**Determining the share of Ga replaced by Al needed for a given Poisson's ratio of Ga4GeSb2Te (I-42m)**

Our question concerns Ga4GeSb2Te (I-42m): for which share of Ga replaced by Al is its Poisson's ratio equal to 0.2888, within a tolerance of 0.0004? We answer it by calculation, using MACE 0.3.16 with MACE-MPA-0. It should be kept in mind that runs are possible at 0, 25, 50, 75 and 100 % and at no other settings.

The first run, at 50 %, gives 0.2927. So far the result is too high. To find out which direction lowers it, we try 75 % and obtain 0.2969. The last two runs define a straight line, which crosses the target at approximately 27 %. At the nearest available setting, 25 %, we obtain 0.2900. The direction was correct, but the target has not yet been reached. Continuing to 0 %, we obtain 0.2890. Since this value is close enough to the target of 0.2888, the search is complete. It took four runs.